Search over biaxial strain in the (110) plane for a given in-plane stress of Ge3C (P-4m2)

Aim: find the biaxial strain in the (110) plane at which the in-plane stress of Ge3C (P-4m2) reaches 1.62 GPa, within 0.30 GPa. Calculations with MACE-MPA-0 in MACE answer this. The choice of setting is limited to -2.4, -1.2, +1.2 and +2.4 %.

The search starts at +2.4 %. The result is 2.89 GPa. Result so far: too high. From physics, more stretching needs more tensile stress. The search therefore continues with +1.2 %, which gives 1.54 GPa.

This matches 1.62 GPa within the tolerance. The search stops after two runs. Interpolating between runs, the setting for exactly 1.62 GPa is about +1.27 %.